The biaxial strain in the (001) plane at which LaH2 (fluorite) reaches a target maximum zone-centre phonon frequency without LO shift

The aim is to find the biaxial strain in the (001) plane that gives LaH2 (fluorite) a maximum zone-centre phonon frequency without LO shift of 930.9 cm⁻¹, to within 1.0 cm⁻¹. We run calculations with PBE in VASP to find it. The runs are limited to -1, -0.5, 0, +0.5 and +1 %.

The first result, at -1 %, is 947.4 cm⁻¹. The search started at one end of the range, and the result was too high. That leaves only the settings on one side. I chose -0.5 % for the next run. The result was 941.7 cm⁻¹.

We draw a straight line through the last two results. It meets the target at about +0.45 %. So we run at +0.5 %, the closest available setting, and get 931.6 cm⁻¹. That is close enough to the target of 930.9 cm⁻¹. The search stops here.